Using r2SCAN in the unnamed code, we look for the share of Ge replaced by Si that brings the formation energy of Ge4Sn (C2/m) to 0.0485 eV/atom, within 0.0030 eV/atom. Calculations are available at 0, 12.5, 50, 87.5 and 100 % and at no other settings.

As a starting point, we take 50 %. The result is 0.0726 eV/atom. That is too high. To find out which way to move, a second run at 87.5 % is needed. It gives 0.0888 eV/atom.

That step moved away from the target. We therefore go to the other side, to 12.5 %, which gives 0.0468 eV/atom. That is close enough to 0.0485 eV/atom, and no further runs are needed.